CdPbF4 (P4/mmm): finding the strain along [110] under uniaxial stress that gives a chosen band gap

For CdPbF4 (P4/mmm), the aim is a band gap of 2.945 eV within 0.006 eV. The strain along [110] under uniaxial stress is varied, and each setting is calculated with PBE in GPAW 26.7.0. We were able to run the calculations at -1.5, 0, +1.5 and +3 %, and at no other settings.

Starting at 0 %, we obtain 2.911 eV. The value is below the target. Since one run alone does not indicate the direction, we try -1.5 %, which gives 2.946 eV. The search is therefore complete after two runs. If the runs are interpolated, 2.945 eV itself corresponds to roughly -1.46 %.